We want to find, among 12 crystals that contain silicon, one with a density of 5.141 g/cm³ give or take 0.300 g/cm³. Each candidate is calculated in turn using UPET with PET-OMat-S.

Each candidate's mean atomic mass is available from the outset and is listed below.

```
candidate,structure,mean atomic mass (u)
HfTaW2Si4,Pm,104.9
Si7Ge2Sn,R3m,46.1
Ta2MoSi6,Immm,69.6
W3MoSi8,Immm,72.7
TaSi3Ge4,P-43m,69.5
Ni2PdIrSi2Ge2,Pm,77.2
Hf3Si3N8,Pm,52.3
Si3Ge,C2/m,39.2
Si3Ge5,P3m1,55.9
Si2GeSnO8,C2,31.3
NiSi,rock salt,43.4
PdPt3Si4,Cm,100.5
```

Previous results for crystals that contain silicon show density mostly increasing with mean atomic mass, so the candidates are chosen with that in mind.

Our first calculation is for Hf3Si3N8, with a result of 6.385 g/cm³. Above target. Going to a lower mean atomic mass, we calculate NiSi (43.4 u) and get 5.403 g/cm³. Since the value is within the tolerance, this is the crystal the search was meant to find.